We look for a crystal with a volume per atom of 23.57 Å³, within 0.20 Å³. There are 8 crystals that contain tin to choose from. Each candidate is calculated on its own, with PBE in GPAW 26.7.0. Each candidate has a known mean atomic mass. You find it in the following table.

\begin{tabular}{lr}
\hline
candidate & mean atomic mass (u) \\
\hline
Ge4Sn3C3 (Cm) & 68.3 \\
Sr2TaSnO6 (Fm-3m) & 57.1 \\
Zr2Mo3Sn2C3 (P3m1) & 74.4 \\
FeCo2SnC (P4/mmm) & 60.9 \\
La2CoSnO6 (Fm-3m) & 55.1 \\
GeSn (I-4m2) & 95.7 \\
Li2CuSn (Heusler) & 49.0 \\
VCo2Sn (Heusler) & 71.9 \\
\hline
\end{tabular}

Among crystals that contain tin, the volume per atom is mostly larger where the mean atomic mass is higher. This is known from earlier results. We choose candidates with it in mind.

1. The search begins with Li2CuSn, which gives 15.79 Å³.
2. The result is too low, so we go to a higher mean atomic mass. The next candidate is Zr2Mo3Sn2C3 (mean atomic mass 74.4 u). We get 18.15 Å³.
3. This is too low. So we pick a crystal with a higher mean atomic mass: GeSn, with 95.7 u. It gives 23.67 Å³.

This value is close enough to 23.57 Å³. We have found our crystal.